The ionisation energy of MoTe2 (P6_3/mmc) as a function of the number of layers

The question is at which number of layers the ionisation energy of MoTe2 (P6_3/mmc) reaches 4.82 eV, to within 0.01 eV. Calculations with PySCF 2.15.1 at the PBE level are used to answer it. The crystal structures had previously been relaxed with rev-vdW-DF2. Calculations are, however, available only at 1, 2, 3 and 4 layers, so the answer must be drawn from these settings alone.

A first calculation at 1 layer produces 4.87 eV.

3 layers is taken next, because the first run, made at the outermost setting, returned a value that was too high and so left only one direction open. The value at 3 layers is 4.77 eV.

As the target is bracketed by 1 layer and 3 layers, the next point is taken at 2 layers, within that interval, giving 4.82 eV.

The target of 4.82 eV is thereby met to within the tolerance, and the search stops here.